# Selecting a crystal with a target band gap from crystals of space group C2 that contain selenium

Which of 14 crystals of space group C2 that contain selenium reaches a band gap of 0.33 eV, within 0.06 eV? To answer this, the band gap is calculated with LDA in GPAW 26.7.0, one candidate after another. The crystal structures used in these calculations had previously been relaxed with PBEsol.

The search can draw on the mean atomic mass, known for every candidate and set out in the table below.

| candidate | mean atomic mass (u) |
|---|---|
| AlGaIn2Te2Se2 | 92 |
| Al3GaAg4Te4Se4 | 88 |
| SiGeSn2Se4S4 | 65 |
| TiSn3Se2S6 | 63 |
| Al2GaInTe2Se2 | 81 |
| Nb2ZnCdSe7 | 83 |
| Zn6Te4SeS | 84 |
| Al3GaTe2Se2 | 70 |
| AlGa3Ag4Te4Se4 | 93 |
| Al2Ag2SeS3 | 56 |
| PtSn3Se2S6 | 75 |
| MgHgSnSe2S2 | 81 |
| GeSnSe2S2 | 69 |
| SiSnSe2S2 | 61 |

Among crystals of space group C2 that contain selenium, a higher mean atomic mass has mostly gone together with a smaller band gap in earlier results, which provides a guide for the search.

The first candidate is Al3GaAg4Te4Se4, and its band gap is calculated to be 0.63 eV.

Because the value exceeds the target, AlGa3Ag4Te4Se4 is tried next, since its mean atomic mass of 93 u is higher. It returns 0.29 eV.

This is accordingly the crystal that the search set out to find.